Searching crystals that contain lanthanum for a target Young's modulus

This page records a search among 11 crystals that contain lanthanum for a Young's modulus of 235 GPa, with a tolerance of 7 GPa. Each candidate is calculated in turn with PET-MAD-S 1.6 in UPET.

From previous calculations, the mean nearest-neighbour distance of each candidate is as follows.

```
candidate    structure  mean nearest-neighbour distance (Å)
La5SbN4           C2/m                                 2.56
LaRu3B2         P6/mmm                                 2.35
CsLaCdN2        Cmc2_1                                 2.45
LaGaRu          P4/nmm                                 2.70
LaO          rock salt                                 2.57
LaBi         NiAs type                                 3.36
LaYCF             R-3m                                 2.55
LaScAlN3          P3m1                                 2.26
La4MgIn3Ag8      Pm-3m                                 3.11
LaMg2Te3F        P-6m2                                 2.83
LaB2C2          P4/mbm                                 1.80
```

The choice is guided by earlier results for crystals that contain lanthanum, in which candidates with a larger mean nearest-neighbour distance mostly have a lower Young's modulus. For LaRu3B2, the first candidate, the calculated Young's modulus is 222 GPa. Too low, then, so we look for a smaller mean nearest-neighbour distance and pick LaScAlN3 (2.26 Å). The result is 212 GPa. Contrary to the rule of thumb, LaScAlN3 takes us further from the target. The mean nearest-neighbour distance evidently does not decide everything, and we carry on. Since the value is too low, a crystal with a smaller mean nearest-neighbour distance comes next. That is LaB2C2, at 1.80 Å, and it yields 231 GPa. That makes this the crystal we were after, and the search is complete.